**Control of the density of KHf2BiO6 (Pmm2) by the pressure**

Calculations with PBEsol in GPAW locate the pressure at which the density of KHf2BiO6 (Pmm2) comes to 8.78 g/cm³, accepting a deviation of 0.03 g/cm³. We compute this quantity only at 0, 2.5, 5, 7.5 and 10 GPa.

The first run, at 0 GPa, gives 8.27 g/cm³. Because pressure raises the density and the present value is too low, we choose 2.5 GPa as the next setting. It gives 8.41 g/cm³. A linear estimate from the last two runs puts the target near 9.1 GPa, so we run at 10 GPa, the closest available setting, and obtain 8.77 g/cm³. This result lies within the tolerance, and the search ends.